At what pressure does the volume per atom of PbS (rock salt) reach 24.433 Å³, to within 0.060 Å³? We answer this with calculations using PBEsol in GPAW. The choice is restricted to 0, 1, 2 and 3 GPa, since these are the only settings at which a run can be made.

At 1 GPa, the starting point, the result is 25.177 Å³. So far the value is too high. Physics gives a clear hint here: pressure lowers the volume per atom. Following that hint, we move to 2 GPa and obtain 24.799 Å³. By a straight-line estimate from the two latest runs, we need about 3.0 GPa. The closest setting is 3 GPa, which gives 24.449 Å³. This is within the tolerance, and the search ends here after three runs.